Calculations with r2SCAN in GPAW 26.7.0 were used to find, among 12 crystals of three elements, one whose Fermi velocity is 2.54 ×10⁵ m/s, within 0.20 ×10⁵ m/s. One candidate was calculated at a time.

For each candidate the mean nearest-neighbour distance was known beforehand from earlier calculations, as shown in the following table.

| candidate | structure | mean nearest-neighbour distance (Å) |
|---|---|---|
| MgInPd2 | Heusler | 2.7864 |
| ZnPtSn2 | P-3m1 | 2.6721 |
| HfNbRe2 | C2/m | 2.7513 |
| MgCuSe2 | P-6m2 | 2.5294 |
| Al2NiRu | Heusler | 2.5359 |
| MgCdAg2 | Heusler | 2.8752 |
| PtSiPb | half-Heusler | 2.7416 |
| LiNi2Si | Heusler | 2.3834 |
| Hf2ZnSi | P4/mmm | 2.8359 |
| Ti2CN | Pmm2 | 2.1734 |
| ZnPtGe2 | P-3m1 | 2.5601 |
| BaAlGe | P-6m2 | 2.8872 |

For crystals of three elements, a larger mean nearest-neighbour distance has been found in earlier results to go mostly with a higher Fermi velocity. The choice was guided by this. A value of 5.15 ×10⁵ m/s was obtained for LiNi2Si, the first candidate. The result exceeded the target, and Ti2CN, whose mean nearest-neighbour distance was 2.1734 Å, was chosen for its smaller mean nearest-neighbour distance. It gave 2.54 ×10⁵ m/s. This agrees with the target of 2.54 ×10⁵ m/s within the tolerance, and the search was concluded with this crystal. In total, two runs were made.